# Identification of a crystal with a specified band gap among crystals that contain vanadium

One of 8 crystals that contain vanadium with a band gap of 1.927 eV, within a tolerance of 0.200 eV, is sought. The candidates are calculated in turn with HSE06+D3(BJ), using the unnamed code. The geometries had been obtained in advance by relaxation with r2SCAN. The table below lists the known mean atomic mass of each candidate.

```
candidate  structure  mean atomic mass (u)
VAg3O4         I-42m                  54.8
K3VO4          I-42m                  29.0
NbVS4         P2_1/c                  45.3
VCu3O4         I-42m                  38.2
V2O5            Pmmn                  26.0
Na3VO4         I-42m                  23.0
NbVO4           P2_1                  34.6
NbVSe4        P2_1/c                  76.6
```

The selection makes use of the observation, from earlier results for crystals that contain vanadium, that a higher mean atomic mass is mostly accompanied by a smaller band gap.

As the first candidate, NbVS4 is taken. Its band gap comes out as 0.000 eV. This result is too low, so a crystal with a lower mean atomic mass is taken next: K3VO4, with a mean atomic mass of 29.0 u. It gives 5.188 eV. If the last two results are joined by a straight line, the target corresponds to a mean atomic mass of about 39.2 u. Among the remaining crystals, VCu3O4, at 38.2 u, lies nearest. It yields 1.805 eV. With this, the crystal that was sought has been found.